We have 12 sheets that contain molybdenum. We want one with an electron affinity of 4.567 eV, give or take 0.080 eV. Each candidate is calculated separately with rev-vdW-DF2 in VASP.

Earlier calculations give the mean nearest-neighbour distance of each candidate. The table below lists these values.

| candidate | form | mean nearest-neighbour distance (Å) |
|---|---|---|
| WMoS4 | 2 layers | 2.4101 |
| MoCl3 | 2 layers | 2.4016 |
| MoBr2O2 | 2 layers | 2.0386 |
| WMoSe3S | 2 layers | 2.4762 |
| MoTe2 | 3 layers | 2.7303 |
| WMo2Se6 | single layer | 2.5381 |
| MoS2 | 3 layers | 2.4087 |
| W2MoS6 | single layer | 2.4123 |
| WMoBr4O4 | single layer | 2.0562 |
| MoSe2 | turned 180°, Se over Mo | 2.5382 |
| WMoTe4 | single layer | 2.7301 |
| MoSnO5 | single layer | 1.8759 |

For sheets that contain molybdenum, a larger mean nearest-neighbour distance mostly goes with a smaller electron affinity. Earlier results show this. It helps us pick the next candidate.

Let us begin with MoTe2. Its electron affinity is 4.145 eV. This result is too low. So we pick a crystal with a smaller mean nearest-neighbour distance. We choose MoSe2, whose mean nearest-neighbour distance is 2.5382 Å. It gives 4.200 eV. The result is below what we want. We turn to W2MoS6, which has a smaller mean nearest-neighbour distance of 2.4123 Å. Its calculation gives 4.238 eV. This falls short of the target. Next we look for a smaller mean nearest-neighbour distance. We take MoCl3, whose mean nearest-neighbour distance is 2.4016 Å. It yields 5.068 eV. The target is lower than this. We move to a crystal with a larger mean nearest-neighbour distance. That is WMoS4, at 2.4101 Å. The result is 4.387 eV. The value lies below the target. The next candidate should have a smaller mean nearest-neighbour distance. MoS2 has 2.4087 Å, and it gives 4.515 eV. Here we have found the crystal we were looking for. No more candidates need checking.